### Which of the crystals of space group P6_3mc has the wanted maximum zone-centre phonon frequency without LO shift

Which of 10 crystals of space group P6_3mc has a maximum zone-centre phonon frequency without LO shift of 300 cm⁻¹, within 10 cm⁻¹? The maximum zone-centre phonon frequency without LO shift is calculated with PBEsol in the unnamed plane-wave code, one candidate at a time.

The following table shows the bulk modulus of each candidate. These values come from earlier calculations.

| candidate | bulk modulus (GPa) |
|---|---|
| ZrAlWC | 174.7 |
| HfNiGe | 161.6 |
| WMo3N4 | 375.3 |
| Mg2Pt3O8 | 138.1 |
| NbAlWC | 205.6 |
| Zr2Mo2SiC3 | 238.6 |
| HfSiC2 | 171.9 |
| AlGaInSb3 | 48.0 |
| CaCdGeP2 | 53.7 |
| CaInAsO | 59.8 |

Past calculations on crystals of space group P6_3mc point to a trend. A higher bulk modulus mostly comes with a higher maximum zone-centre phonon frequency without LO shift. This guides the choice of candidates. The search opens with CaInAsO. Its maximum zone-centre phonon frequency without LO shift is 544 cm⁻¹. This is above the target. A candidate with a lower bulk modulus should help, and AlGaInSb3 has one, at 48.0 GPa. Its result is 310 cm⁻¹. This crystal matches 300 cm⁻¹ closely enough. The search is over.